The pressure at which Si2CO6 (C2) reaches a target mean nearest-neighbour distance

The question was at which pressure the mean nearest-neighbour distance of Si2CO6 (C2) comes to 1.492 Å, within 0.001 Å. We answered it with MACE-MPA-0 calculations in MACE 0.3.16. The calculations are limited to 0, 2.5, 5 and 10 GPa.

The first run, at 0 GPa, gave 1.496 Å. So far the result is too high. It is known that pressure usually brings the atoms closer together. The search therefore moves to 5 GPa. There the value is 1.489 Å. The last two runs define a straight line that meets the target at roughly 2.9 GPa. The nearest setting we could use was 2.5 GPa, and it gave 1.492 Å. This meets the tolerance. In total, the search required three runs.